**Screening crystals of space group P3m1 for a given elastic constant C44**

The task is to find, among 13 crystals of space group P3m1, a crystal with an elastic constant C44 of 4.92 GPa, within 0.50 GPa. We calculate the elastic constant C44 for one candidate after another, with rev-vdW-DF2 in VASP 6.6.1. Before starting, it helps to recall the volume per atom of the candidates, known from earlier calculations:

```json
[
  {"candidate": "SnSeS", "volume per atom (Å³)": 24.633},
  {"candidate": "NbPtSe2S2", "volume per atom (Å³)": 20.456},
  {"candidate": "CdPb2Br6", "volume per atom (Å³)": 32.977},
  {"candidate": "AlBCO", "volume per atom (Å³)": 9.836},
  {"candidate": "ZrSO", "volume per atom (Å³)": 17.100},
  {"candidate": "ZrHfS4", "volume per atom (Å³)": 22.487},
  {"candidate": "GeSeS", "volume per atom (Å³)": 21.366},
  {"candidate": "Ag2PbBiI", "volume per atom (Å³)": 31.087},
  {"candidate": "HfSnS4", "volume per atom (Å³)": 22.706},
  {"candidate": "W3MoTe3Se5", "volume per atom (Å³)": 22.306},
  {"candidate": "WMoSe2S2", "volume per atom (Å³)": 19.142},
  {"candidate": "HfSeS", "volume per atom (Å³)": 23.381},
  {"candidate": "Hf2Se3S", "volume per atom (Å³)": 24.113}
]
```

To choose among the candidates, we use a trend seen in earlier results for crystals of space group P3m1: those with a larger volume per atom mostly show a lower elastic constant C44.

Our starting candidate is NbPtSe2S2. Its elastic constant C44 turns out to be 18.94 GPa. We are above the target, and a crystal with a larger volume per atom comes next: Ag2PbBiI, at 31.087 Å³. Its result is 3.29 GPa. The result is below the target. We therefore choose a candidate with a smaller volume per atom, namely SnSeS at 24.633 Å³, and obtain 9.74 GPa. At this point the search has found no crystal that fits. The wanted volume per atom should lie between 24.633 Å³ and 31.087 Å³, as the results and the guiding rule indicate, and no candidate left to try lies in that range. Across three runs, the closest value was 3.29 GPa, for Ag2PbBiI.